Finding the pressure that gives GeC (P3m1) the wanted maximum zone-centre phonon frequency without LO shift

The task here is to find the pressure at which GeC (P3m1) has a maximum zone-centre phonon frequency without LO shift of 828.82 cm⁻¹, allowing 4.00 cm⁻¹ either way. The calculations use r2SCAN in VASP 6.6.1. For this question, I am limited to 0, 5, 10 and 20 GPa.

At 0 GPa the calculation gives 784.27 cm⁻¹.

The first run sat at one end of the available settings and fell short. That leaves me settings on one side only. The next is 10 GPa, and it gives 828.70 cm⁻¹. The result is close enough to the target, so I end the search after two runs.